## VW3 (Cmmm): biaxial strain in the (010) plane needed for a chosen mean nearest-neighbour distance

Target: a mean nearest-neighbour distance of 2.6628 Å for VW3 (Cmmm), within 0.0020 Å, to be reached by adjusting the biaxial strain in the (010) plane. Runs use PBEsol in the unnamed code. Calculations are available at 0, +0.8, +1.6 and +2.4 % and at no other settings.

The first run, at 0 %, gives 2.6474 Å.

Next run: +0.8 %, chosen because the value is too low and stretching a crystal usually moves its atoms apart. It gives 2.6635 Å. Close enough to 2.6628 Å, and the search stops here.